## The shear modulus of crystals of space group Fm-3m and a search for a set value

The task is to find which of 13 crystals of space group Fm-3m has a shear modulus of 80.01 GPa, to within 3.00 GPa. We work through the candidates one by one. The calculations use SevenNet-l3i5 in SevenNet. The table below lists the formation energy of each candidate. These values come from earlier calculations.

| candidate | formation energy (eV/atom) |
|---|---|
| SrEuTi2O6 | -3.14 |
| Fe7Ni | 0.01 |
| LaYAl2O6 | -3.24 |
| CsLiTa2O6 | -2.44 |
| SrTi2PbO6 | -2.72 |
| Ba2HfTiO6 | -3.23 |
| CaTi2GeO6 | -2.52 |
| Sr2HfPbO6 | -2.50 |
| Rb2WCl6 | -1.43 |
| Ca2MgTeO6 | -2.22 |
| RbKMg2F6 | -3.31 |
| Sr2TiGeO6 | -2.70 |
| Ca6SiSnO2 | -1.55 |

I used a trend from earlier results for crystals of space group Fm-3m. In these, a higher formation energy mostly comes with a lower shear modulus. The search begins with Ba2HfTiO6. Its shear modulus is 95.25 GPa. This is too high. So we pick a crystal with a higher formation energy: SrTi2PbO6, with -2.72 eV/atom. It gives 93.06 GPa. That value is too high. We move to a higher formation energy and take CsLiTa2O6, whose formation energy is -2.44 eV/atom. The result is 106.59 GPa. The result for CsLiTa2O6 moved away from the target. This goes against the rule of thumb. So formation energy is not all that counts. We continue the search. Since the result is too high, we look for a higher formation energy. Ca6SiSnO2 has -1.55 eV/atom. Its result is 35.44 GPa. A linear estimate from the last two results gives a formation energy of about -2.11 eV/atom. Ca2MgTeO6 is the closest of the remaining candidates, with -2.22 eV/atom. It gives 80.10 GPa. This is within the tolerance of the target. So this is the crystal we were looking for.